Finding the thickness of a film with (10-10) faces that gives CdTe (wurtzite) a set minimum direct gap

At which thickness of a film with (10-10) faces would the minimum direct gap of CdTe (wurtzite) come to 1.08 eV, within 0.04 eV? We answered this with PBEsol runs in GPAW. Before these calculations, the crystal structures were relaxed with PBE. Only the settings 4, 8.1, 12.1 and 16.2 Å were accessible to the calculations.

The first run, at 8.1 Å, gave 1.41 eV. The value was above the target, and the direction was not yet known, so we tried 4 Å next. This gave 1.86 eV.

The last step went the wrong way, so the next run was at 12.1 Å, on the other side. It gave 1.20 eV. The change was in the right direction but too small, so we went on to 16.2 Å, which gave 1.06 eV. This was within the tolerance, and the search ended after four runs.